At which biaxial strain in the (0001) plane does the effective electron mass of ZrTiPb2O6 (R3m) reach 1.91 mₑ, within 0.02 mₑ? We answer this with mBJ calculations in VASP. The crystal structures had been relaxed with r2SCAN before these calculations. Only the settings -1, -0.5, 0, +0.5 and +1 % are available, so the search is limited to these values.

We start at 0 % and get 1.84 mₑ. That is too low. One run does not show which way to go, so a second run follows at -0.5 %. It gives 1.75 mₑ.

The linear estimate from the last two runs puts the target near +0.39 %. We run at +0.5 %, the closest setting available, and get 1.95 mₑ. The target of 1.91 mₑ lies between the results for 0 % and +0.5 %, which are neighbouring settings, but neither result is within the tolerance. The closest is +0.5 %, with 1.95 mₑ. A straight line between the two results reaches the target at about +0.32 %.